The goal is to find the biaxial strain in the (10-10) plane at which the volume per atom of LiOsO3 (R-3c) comes to 9.61 Å³, give or take 0.02 Å³. The tool for this is PBEsol, run in Quantum ESPRESSO. Runs were possible at a fixed set of values, namely -1.5, 0, +1.5 and +3 %.

At 0 %, the first calculation yields 9.75 Å³. A known effect guides the next step: stretching a crystal usually gives it more volume. The value so far is too high. So the search moves to −1.5 %. That run gives 9.60 Å³. This meets the target closely enough, and the search ends.